For W2MoO9 (P4/mmm), the question is which pressure gives a density of 6.025 g/cm³ within 0.008 g/cm³. Each run is a PBE calculation in VASP 6.6.1. The answer is limited to the computed settings, which are 0, 1.5, 3 and 6 GPa.

Starting at 0 GPa, the run gives 5.989 g/cm³. The current result is too low, and pressure raises the density. The search therefore moves to 3 GPa. This gives 6.067 g/cm³.

Drawing a straight line through the last two runs puts the target near 1.4 GPa. The closest available setting is 1.5 GPa, which gives 6.028 g/cm³. The result lies within the tolerance, and the search stops here.